The task is to find the biaxial strain in the (0001) plane that brings the strain normal to the plane of AlBN2 (P3m1) to −0.7 %, within 0.1 %, with PBEsol calculations in VASP. Calculations are available only at -2, -1, +1 and +2 %.

The initial run at −2 % yields 0.7 %. It is known that a crystal that is stretched in a plane usually gets thinner across it. As the current value is too high, the next run uses +1 % and gives −0.4 %. By a linear estimate from the last two runs, the target lies at about +1.8 %. The nearest setting, +2 %, yields −0.7 %. The search thus ends after three runs, the target of −0.7 % being met within the tolerance.